This search concerns Sb (R-3m): which biaxial strain in the (0001) plane gives a volume per atom of 30.613 Å³, within 0.050 Å³? Each run is a vdW-DF-cx calculation in SIESTA 5.4.2. Only the settings -2, -1, 0, +1 and +2 % are available, so the search is limited to these values.

The first run, at +2 %, gives 31.691 Å³. The value so far is too high. Since stretching a crystal usually gives it more volume, we move to 0 %, which gives 31.090 Å³. From the last two runs, a linear estimate points to -1.6 %. Rounding to the nearest available setting, we run at -2 % and obtain 30.620 Å³. That result is close enough to the target of 30.613 Å³, and we stop after three runs.